Which pressure gives BiSCl (Pnma) an effective hole mass of 0.586 mₑ, to within 0.009 mₑ? We find out by calculating with PBE+D3(BJ) in GPAW 26.7.0. The runs are limited to 0, 1.5, 3 and 6 GPa, and nothing in between.

Running first at 0 GPa, we get 0.701 mₑ. Starting at an end of the range, we get a value that is too high. That leaves one direction to search in. 1.5 GPa comes next and gives 0.619 mₑ.

The value moves toward the target without reaching it. We step further to 6 GPa and get 0.522 mₑ. We take a linear estimate through the last two runs: about 3.0 GPa. The nearest available setting, 3 GPa, gives 0.580 mₑ. Close enough: the result sits within the tolerance, so the search ends here.